Screening crystals that contain chlorine by their minimum direct gap

Our task is to find a crystal. It should have a minimum direct gap of 1.148 eV, within 0.200 eV. The candidates are 14 crystals that contain chlorine, and we calculate them one by one with rVV10 in Quantum ESPRESSO. The table below lists the mean atomic mass of every candidate. These values are already known.

| candidate | mean atomic mass (u) |
|---|---|
| MgCl2 (CdI2 type) | 31.7 |
| ZrNCl (Pmmn) | 46.9 |
| YBi2ClO4 (P4/mmm) | 75.8 |
| HfCl4 (P2/c) | 64.1 |
| Sn4NClF4 (Cm) | 60.0 |
| BeCl2 (Ibam) | 26.6 |
| CaZnCl4 (P2/m) | 41.2 |
| Pb4NClF4 (Cm) | 95.4 |
| CdCl2 (R-3m) | 61.1 |
| Ge4NClF4 (Cm) | 41.6 |
| SnCl4 (P2/c) | 52.1 |
| In2ICl (Amm2) | 98.0 |
| LaBi2ClO4 (P4/mmm) | 82.0 |
| ZnCdCl4 (P2/m) | 53.3 |

Earlier results for crystals that contain chlorine show a trend. Those with a higher mean atomic mass mostly have a smaller minimum direct gap. We use this to guide our choice.

1. Our first choice is SnCl4. For it we obtain 1.903 eV.
2. The value lies above the target. The next candidate should have a higher mean atomic mass. CdCl2 has 61.1 u, and it gives 3.180 eV.
3. The result for CdCl2 moved away from the target. This goes against the rule of thumb. So the mean atomic mass is not all that counts. We continue the search. To bring the value down, we go to a higher mean atomic mass. The candidate Pb4NClF4, at 95.4 u, gives 1.934 eV.
4. This result is too high. So we pick a crystal with a higher mean atomic mass. We choose In2ICl, whose mean atomic mass is 98.0 u. It gives 1.253 eV.

This crystal is the one we wanted. The search ends after four runs.